Which of the crystals of space group P4/mmm meets the density requirement

Among 14 crystals of space group P4/mmm, the task is to find one with a density of 7.3 g/cm³, within 0.2 g/cm³. The density is calculated with PBE in VASP, one candidate at a time.

The table below lists the mean atomic mass of each candidate, which is already known.

```
candidate,mean atomic mass (u)
CaCu3C2,42
ZnBe2Se3,53
Si3Ge,39
Cd3Cl2,82
Sn2Bi3O3,114
Lu2AsN,110
Al2W2O,88
Sr2HfO2,77
BeSn2S3,57
Lu3Hf2F,150
ZnInCl4,54
Yb2YC,112
SnTe3,125
PdGe4,79
```

Among crystals of space group P4/mmm, a higher mean atomic mass has mostly gone together with a higher density in earlier results, and the search uses this to choose the next candidate.

A first calculation for ZnBe2Se3 gives a density of 3.3 g/cm³. The result is below the target. We therefore move to a crystal with a higher mean atomic mass, namely Yb2YC (112 u), which gives 8.2 g/cm³. From the last two results, a straight line reaches the target at a mean atomic mass of roughly 101 u. The remaining candidate closest to this is Lu2AsN, at 110 u, and it gives 9.8 g/cm³. Contrary to the rule of thumb, Lu2AsN moved the result further from the target. This shows that the mean atomic mass is not all that matters. We continue. Since the value is too high, the next choice is Sr2HfO2, with a lower mean atomic mass of 77 u. The result is 4.7 g/cm³. A straight line through the last two results puts the target at a mean atomic mass of about 94 u. Of the candidates left, Al2W2O comes nearest, at 88 u, and it gives 7.3 g/cm³. That value is close enough to 7.3 g/cm³, so this crystal is the one sought, found after five runs.